The task is to find the pressure at which ScSb (rock salt) has a phonon-limited resistivity at 300 K of 12.64 μΩ cm, to within 0.20 μΩ cm, using calculations with r2SCAN in the unnamed plane-wave code. The set of possible settings is fixed: runs can be made at 0, 1.5, 3 and 6 GPa, but not at any other value.

At 3 GPa, where we start, the calculation gives 14.31 μΩ cm. Because the result is too high and a single run says nothing about the direction, we add a run at 0 GPa. The result is 16.54 μΩ cm.

If we draw a straight line through the two most recent results, it meets the target near 5.2 GPa. We therefore run at 6 GPa, the closest setting we can use, and get 12.74 μΩ cm. The value 12.74 μΩ cm at 6 GPa meets the target, so we stop here, having made three runs.

The following table gathers the runs just described, keeping the order in which they were done.

```
pressure (GPa)  resistivity from phonons at 300 K (μΩ cm)
3                                                   14.31
0                                                   16.54
6                                                   12.74
```